For Co2Ni2Pd (R-3m), the pressure giving a density of 10.01 g/cm³ (within 0.05 g/cm³) is determined by a series of EAM runs in LAMMPS. Calculations are available for 0, 5, 10 and 20 GPa only.

The search is started at 0 GPa, which gives 9.49 g/cm³.

It is known that pressure raises the density. As the current value is too low, 5 GPa is run next and gives 9.75 g/cm³.

From the last two runs, a straight line suggests about 10.0 GPa. The closest setting available is 10 GPa, which yields 9.98 g/cm³.

With this, the tolerance is satisfied. In total, three runs were made.